Suppose we need the volume per atom of As2Te2O (P4/nmm) to be 21.527 Å³, within 0.090 Å³. We find the pressure that achieves this by calculating with PBE+D3(BJ) in CP2K 2026.2 at one setting after another. The available settings are 0, 2, 4 and 6 GPa. Any answer therefore has to be one of these values.

The first run, at 0 GPa, gives 22.169 Å³. The result so far is too high. Since pressure lowers the volume per atom, the next setting should lie on the side that corrects this, so we ran 2 GPa, which gave 21.472 Å³. This result meets the target within the tolerance, so we stopped the search at this point. If we interpolate between the runs, the setting for exactly 21.527 Å³ comes out at about 1.84 GPa.